The goal is an electron affinity of 3.0 eV, within 0.1 eV, among 16 films that contain selenium. We calculate candidates one by one with r2SCAN in VASP 6.6.1. We relax the crystal structures with LDA before these calculations. We start from the band gap of each candidate, which earlier calculations provide. These values appear in the table below.

```
candidate        crystal structure                     film  band gap (eV)
PdPtSe2S2(010)              P2_1/c                    5.6 Å          0.306
PbSe(110)                rock salt                   10.7 Å          0.208
LiBSe2(11-20)                 P3m1                    8.8 Å          1.585
Pb5SeS4(110)                I4/mmm                    5.9 Å          1.689
Si5Se2O8(001)                    –   9 Å, Se at the surface          2.789
Bi2Se3(100)                   Pnma                   17.5 Å          1.167
MgZnSe2(11-20)                 R3m                    4.0 Å          3.320
Pb3TeSeS(11-20)               P3m1                    8.6 Å          1.294
GaTlSe2(100)                I4/mcm                    3.9 Å          1.249
K2Se(111)             antifluorite                   17.2 Å          2.632
SnPb2TeSe2(110)             I4/mmm                   12.2 Å          0.426
CdSe(10-10)                      –  11 Å, Se at the surface          1.629
Sc2GeTe3Se(010)               Imm2                    8.6 Å          0.335
Mg2SeS(11-20)                  R3m                   10.1 Å          3.616
BiSeI(010)                    Pnma                    8.4 Å          2.001
Ge2Sb2Se5(010)                  Cm                   11.2 Å          0.614
```

Among films that contain selenium, a larger band gap mostly goes with a smaller electron affinity, according to earlier results. This guides which candidate we try.

1. We start with PbSe(110), which gives 4.3 eV.
2. This is too high, so we move to a crystal with a larger band gap: CdSe(10-10), with 1.629 eV. It gives 4.2 eV.
3. Too high, so we pick Si5Se2O8(001), with a larger band gap of 2.789 eV, and get 4.0 eV.
4. Since the value is too high, we try Mg2SeS(11-20), which has a larger band gap (3.616 eV). It gives 2.8 eV.
5. Fitting a straight line to the last two results gives about 3.478 eV for the band gap. The closest candidate left is MgZnSe2(11-20) (3.320 eV), which yields 3.0 eV.

This crystal matches the target of 3.0 eV, and the search ends.